The question was which of 9 crystals that contain rhodium had a density of states near the Fermi level of 0.59 states/eV per atom, within 0.03 states/eV per atom. It was answered by PBE calculations in VASP, one candidate after another. The table below gives the known mean atomic mass of each candidate.

```
candidate,mean atomic mass (u)
TiAlRh2 (P4/mmm),70
AgRh3B4 (Pmm2),57
Al4Co3Rh (Im-3m),48
AlRh (R-3m),65
Li2ScNbRh4 (R-3m),70
Cd2RhW (Heusler),128
Co4NiRh (Cm),66
HfGaRh (P-62m),117
CuRh (Pmma),83
```

In earlier results for crystals that contain rhodium, those with a higher mean atomic mass mostly also had a higher density of states near the Fermi level, and this trend guided the search. The search started from TiAlRh2, which gave 0.84 states/eV per atom. The result was above the target, and the next candidate was chosen with a lower mean atomic mass. This was AgRh3B4 (57 u), which gave 0.60 states/eV per atom. With 0.60 states/eV per atom, AgRh3B4 came within the tolerance, and the search stopped after two runs.